**Picking one crystal from crystals of four elements by its band gap**

Goal: find which of 16 crystals of four elements has a band gap of 5.745 eV, within 0.200 eV. The band gap is calculated for one candidate at a time with HSE06@PBE in GPAW. Relaxation was done separately, with PBEsol, ahead of these calculations.

Candidates with their known mean atomic mass:

| candidate | structure | mean atomic mass (u) |
|---|---|---|
| CsLiTa2O6 | Fm-3m | 60 |
| Sr2TaAlO6 | I4/m | 48 |
| ZrSnPb2O6 | P4/mmm | 72 |
| K2NbSbO6 | P4/mmm | 39 |
| Ag6AsPS6 | R3 | 68 |
| InTlBrCl | P4mm | 109 |
| Cs2Pb2Br3Cl3 | P-4m2 | 103 |
| SrSnB2O6 | R-3 | 32 |
| SiGe2SnO8 | Cmm2 | 35 |
| Al2GaIn2N5 | Cm | 42 |
| Ba2SeSO6 | Pm | 48 |
| Al2In2SbP3 | Amm2 | 62 |
| NaLiSb2F12 | R-3m | 31 |
| Al6Sb3As2P | P31m | 59 |
| Pb4Te2SeS | P2/m | 149 |
| Li2CdSiSe4 | I-4 | 59 |

For crystals of four elements, earlier calculations found a smaller band gap mostly where the mean atomic mass is higher. The next candidate is picked on that basis.

The first candidate is Ba2SeSO6. Its band gap comes out as 5.154 eV. To raise the result, the next crystal has a lower mean atomic mass: SiGe2SnO8, at 35 u. Its calculation gives 3.616 eV. The result for SiGe2SnO8 moved away from the target, against the rule of thumb, so the mean atomic mass is not all that counts. The search goes on. Since the value is too low, NaLiSb2F12 is tried next for its lower mean atomic mass of 31 u. It gives 7.390 eV. The value lies above the target. A higher mean atomic mass is called for, and SrSnB2O6, at 32 u, gives 5.702 eV. This is the crystal sought, and the search ends.